A search among films with (11-20) faces that contain nitrogen for a wanted value of density of states near the Fermi level

Among 8 films with (11-20) faces that contain nitrogen, I looked for one with a density of states near the Fermi level of 0.57 states/eV per atom (within 0.01 states/eV per atom), calculating candidates one by one with LDA in the unnamed code.

Earlier calculations provide the mean nearest-neighbour distance for every candidate, as shown in the following table.

\begin{tabular}{lrrr}
\hline
candidate & crystal structure & film & mean nearest-neighbour distance (Å) \\
\hline
WMoN2(11-20) & P3m1 & 4.2 Å & 2.05 \\
HfTiTaN3(11-20) & P3m1 & 4.6 Å & 2.08 \\
MoN(11-20) & P6\_3/mmc & 7.0 Å & 2.07 \\
HfWN2(11-20) & P-6m2 & 5.8 Å & 2.07 \\
MnMoN2(11-20) & P6\_3/mmc & 4.2 Å & 1.93 \\
VMoN2(11-20) & P6\_3/mmc & 5.6 Å & 1.96 \\
TiMo3C2N2(11-20) & P-3m1 & 7.1 Å & 2.05 \\
NbN(11-20) & WC type & 14.6 Å & 2.16 \\
\hline
\end{tabular}

For films with (11-20) faces that contain nitrogen, previous results indicate that the mean nearest-neighbour distance and the density of states near the Fermi level tend to move in opposite directions: where the mean nearest-neighbour distance is larger, the density of states near the Fermi level is mostly lower. This informs the order of candidates.

For the first candidate, HfWN2(11-20), the density of states near the Fermi level comes out as 0.62 states/eV per atom. Since the result is above the target, I chose a crystal with a larger mean nearest-neighbour distance, namely HfTiTaN3(11-20) (2.08 Å), which gave 0.57 states/eV per atom. This is the crystal in question, and the search ends after two runs.